This section describes a search for the strain along [010] under uniaxial stress at which the calculated volume per atom of ZnGa2In2CuO8 (Pm) equals 12.036 Å³ within 0.006 Å³. All runs used PET-OMat-S as implemented in UPET. Runs are available at -2, -1, 0, +1 and +2 % and at no other settings.

At 0 %, the calculated value is 12.103 Å³.

The value obtained so far is too high. Since stretching a crystal usually gives it more volume, the next run was made at -2 %, which gives 12.033 Å³. This lies within the tolerance, and the search ends here.